## Finding a crystal with a wanted ionisation energy among sheets that contain arsenic

Among 8 sheets that contain arsenic, one with an ionisation energy of 5.629 eV, within 0.020 eV, is sought. Candidates are calculated one at a time with HSE06@PBE in GPAW. The crystal structures were relaxed beforehand with r2SCAN. The following values of band gap for the candidates come from earlier calculations.

```
candidate  band gap (eV)
Sb2AsPS8            1.74
SiAs                2.38
Sb2AsPSe8           1.13
GeAsSe              2.69
GeAs                2.13
SnAsSe              2.43
PbAsSe              1.32
SbAsO4              5.13
```

Within sheets that contain arsenic, band gap and ionisation energy mostly rise together in earlier results, with a larger band gap giving a higher ionisation energy. This guides which candidate comes next. Calculated first, GeAsSe gives an ionisation energy of 6.178 eV. The result is too high. Next is Sb2AsPS8, whose band gap is smaller at 1.74 eV, and it gives 6.114 eV. Too high, so the search moves to a smaller band gap. Sb2AsPSe8, at 1.13 eV, gives 5.641 eV. This crystal is the one that was looked for, so the search ends here.